Using CP2K at the LDA level, we searched for the biaxial strain in the (0001) plane giving GaS (R-3m) a density of 4.16 g/cm³, within 0.01 g/cm³. We can carry out calculations at -2.4, -1.2, 0, +1.2 and +2.4 %, and at no other settings.

The first run, at 0 %, gives 4.09 g/cm³. The current value is too low. As stretching a crystal usually lowers its density, -1.2 % is the sensible next step, and it gives 4.16 g/cm³. That is within the tolerance of the target, so the search stops here.